### Targeting a given mean nearest-neighbour distance within crystals that contain tantalum

The candidates are 10 crystals that contain tantalum, and the target is a mean nearest-neighbour distance of 2.5230 Å, within 0.0200 Å. Calculations with PET-MAD-S 1.6 in UPET treat them one at a time. Each candidate comes with a known mean atomic mass, listed here.

| candidate | structure | mean atomic mass (u) |
|---|---|---|
| ScTaP2 | P3m1 | 71.96 |
| TaV2C3 | Immm | 53.14 |
| TiTa2AlC2 | P6_3/mmc | 76.80 |
| TaP | I4_1md | 105.96 |
| Ta2V3CN4 | I4/mmm | 58.28 |
| Ti4TaC2N3 | R3m | 43.85 |
| Ta2W3MoN6 | Amm2 | 91.12 |
| Ta2NbV2C5 | Cm | 61.67 |
| Ta5Nb | P2/m | 166.28 |
| TaWC2 | Pmm2 | 97.20 |

Among crystals that contain tantalum, a higher mean atomic mass mostly goes with a larger mean nearest-neighbour distance, according to earlier results. The search uses this trend to pick the next candidate. Ta5Nb comes first and gives 2.8548 Å. With the result above the target, the search moves to a lower mean atomic mass and takes TaP (105.96 u), which gives 2.5258 Å. This is the crystal sought, and the search ends.